Aim: to find the biaxial strain in the (001) plane at which the mean nearest-neighbour distance of CrMoN2 (Pmm2) reaches 2.087 Å, within 0.001 Å. Method: PBE calculations in VASP 6.6.1. The available settings are limited to -1, 0, +1 and +2 %, and each run uses one of these.

Run 1, at 0 %, gives 2.098 Å.

The current result is too high. It is known that stretching a crystal usually moves its atoms apart, so the search moves to −1 %, where the value is 2.087 Å. This is within the tolerance, and the search ends.